To find the pressure at which the minimum direct gap of CuBr (Pa-3) comes to 1.811 eV within 0.007 eV, we ran HSE06 calculations in VASP 6.6.1. Structure relaxation had been done in advance, with PBEsol. The possible settings were 0, 2, 4 and 6 GPa, and runs were restricted to these.

We started at 0 GPa, which gave 1.768 eV. After the first run at the end of the range gave too low a value, the only settings left were on one side of it. We ran 4 GPa next. The result was 1.860 eV. Drawing a straight line through the last two results put the target near 1.9 GPa. The closest setting we could use was 2 GPa. It gave 1.815 eV. It lay within the tolerance, and the search stopped there.